Out of 10 crystals of space group R-3c, which one has a density of states near the Fermi level of 0.575 states/eV per atom (within 0.030 states/eV per atom)? To find out, we calculated the density of states near the Fermi level for the candidates one after the other, using r2SCAN in the unnamed plane-wave code.

Here are the volumes per atom of all the candidates, as found in earlier calculations.

| candidate | volume per atom (Å³) |
|---|---|
| Mo2O3 | 10.461 |
| Zr3N | 18.248 |
| Na2Cl3 | 24.236 |
| TiBiO3 | 12.049 |
| Na2F3 | 13.407 |
| Zr3O | 17.987 |
| TeS3 | 21.643 |
| LiOsO3 | 9.771 |
| K2Br3 | 35.767 |
| Ag2Cl3 | 22.873 |

For crystals of space group R-3c, a larger volume per atom usually goes along with a higher density of states near the Fermi level, based on earlier results. This helped us choose the next candidate.

We started with Zr3O, which gives 0.375 states/eV per atom.

The result is too low. TeS3, with a volume per atom of 21.643 Å³, is a candidate with a larger volume per atom, and it gives 0.573 states/eV per atom.

Since this is within the tolerance of the target, we can stop here.